# Sifting through crystals that contain ruthenium in pursuit of a given shear modulus

We look for a crystal with a shear modulus of 19 GPa, within 2 GPa, among 11 crystals that contain ruthenium, calculating one candidate after another with SevenNet-0 in SevenNet. For each candidate, the formation energy has already been calculated. Those values are as follows.

| candidate | formation energy (eV/atom) |
|---|---|
| Zn4CuRu (P6/mmm) | -0.088 |
| Ta5RuW4 (P4/mmm) | -0.232 |
| BaRuO3 (cubic perovskite) | -1.757 |
| Ba2TaRuO6 (Fm-3m) | -2.482 |
| Ba2LiRuO6 (Fm-3m) | -1.908 |
| Ta4CoRu (P4/mmm) | 0.098 |
| Ti4Ru2CN (P-3m1) | -0.933 |
| HfRuSn2O6 (C2/m) | -1.728 |
| Al5CoCuIrRu2 (Pm) | -0.706 |
| YVRu2 (P4/mmm) | -0.286 |
| TiTaCo2Rh2Ru2 (Pmmm) | -0.349 |

Among crystals that contain ruthenium, a higher formation energy has usually gone together with a lower shear modulus. That pattern steers the search.

1. For Ta4CoRu, the first crystal calculated, the shear modulus is 15 GPa.
2. The result falls short, pointing to a crystal with a lower formation energy. We take Zn4CuRu, at -0.088 eV/atom, and obtain 20 GPa.

This is the crystal being sought, so the search ends here.